The task was to determine at which biaxial strain in the (0001) plane BN (P-6m2) has a band gap of 4.118 eV to within 0.020 eV. I answered it with LDA runs in GPAW. In this setup, runs are possible only at -3, -1.5, 0, +1.5 and +3 %.

At 0 %, the first result was 4.199 eV.

The value is above the target. To find the direction, I tried +3 %, which gave 4.030 eV.

The linear estimate from the two latest runs is +1.4 %. Taking the nearest setting, +1.5 %, I obtained 4.116 eV.

The result lies within the tolerance of the target, so no further runs are needed.

The table below lists all runs described above in the order in which I made them.

| strain (%) | band gap (eV) |
|---|---|
| 0 | 4.199 |
| 3 | 4.030 |
| 1.5 | 4.116 |